## The biaxial strain in the (10-10) plane at which CuAg7O4 (R-3m) reaches a chosen strain normal to the plane

Using BLYP+D3(BJ) as run in SIESTA 5.4.2, calculations are performed for CuAg7O4 (R-3m) at several values of the biaxial strain in the (10-10) plane until its strain normal to the plane lies within 0.400 % of 3.533 %. The calculations are possible at the settings -2, -1, +1 and +2 % and at no others.

The initial run is made at +2 % and gives -3.718 %. A crystal that is stretched in a plane usually gets thinner across it, as is known from physics. With the current value too low, this fixes the side on which the next setting lies, and -1 % was therefore run. Its result was 1.794 %. Drawing a straight line through the last two runs places the target near -1.9 %. The closest setting that can be used is -2 %, and there the result is 3.456 %. This result lies close enough to the target, so no further runs are needed.